Tuning the mean nearest-neighbour distance of Al3GaAsP3 (Cm) through the biaxial strain in the (001) plane

The task was to set the biaxial strain in the (001) plane so that Al3GaAsP3 (Cm) had a mean nearest-neighbour distance of 2.382 Å, within 0.001 Å. Calculations with PET-MAD-S 1.6+D3(BJ) in UPET answered it. We could run the calculations at -1, 0, +1 and +2 % and at no other settings.

The search began at -1 %, which gave 2.355 Å.

We had a value that was too low. The physics was clear: stretching a crystal usually moves its atoms apart. So +1 % came next. Its result was 2.375 Å.

From the last two runs, a straight line gave about +1.7 %. We took +2 %, the closest available. It gave 2.382 Å.

The result was close enough to the target of 2.382 Å. The search ended after three runs.